We search 10 crystals that contain tin for a band gap of 1.31 eV within 0.10 eV, calculating each candidate separately with HSE06@PBE in GPAW. The crystal structures come from an earlier relaxation with PBE.

Each candidate comes with a known mean atomic mass, listed below.

| candidate | structure | mean atomic mass (u) |
|---|---|---|
| Cs2Sn2I3Cl3 | P-4m2 | 99 |
| SiGeSn2O8 | C2 | 39 |
| ZrHfSn2O8 | I-4 | 53 |
| Si5SnC6 | P31m | 28 |
| Cd2SnO4 | spinel | 58 |
| Zr2SnPbO6 | P4/mmm | 60 |
| Ca2SnTeO6 | C2/m | 42 |
| ZnSnO3 | R3c | 46 |
| Cd2SiSnN4 | Pc | 53 |
| Zn2SiSnN4 | I-4 | 42 |

For crystals that contain tin, earlier results link a higher mean atomic mass to a smaller band gap in most cases, and the choice of the next candidate follows this trend.

Si5SnC6 comes first and gives a band gap of 3.35 eV. Since the value is too high, we move to a higher mean atomic mass and calculate Zr2SnPbO6 (60 u), which yields 3.11 eV. That is too high, so the next candidate has a higher mean atomic mass: Cs2Sn2I3Cl3, at 99 u. It gives 1.30 eV. This crystal reaches the target of 1.31 eV within the tolerance, and the search stops.